The question here is which biaxial strain in the (0001) plane gives LiCrPBr (P3m1) a band gap of 0.42 eV, to within 0.01 eV. Calculations with PBEsol, run in GPAW, are used to answer it. Calculations are available only at the following settings: 0, +1.5, +3 and +4.5 %.

At 0 %, the starting point, the calculation gives 0.46 eV. The value obtained at the extreme setting used first is too high. This leaves only the settings on one side to be examined, beginning with +1.5 %, for which the calculation gives 0.39 eV. The search ends without a match. Between 0 % and +1.5 % there is no further setting, and the target of 0.42 eV lies between their results. Neither is close enough. The nearer result belongs to +1.5 %, namely 0.39 eV. Interpolating linearly, the target would be reached at about +0.9 %.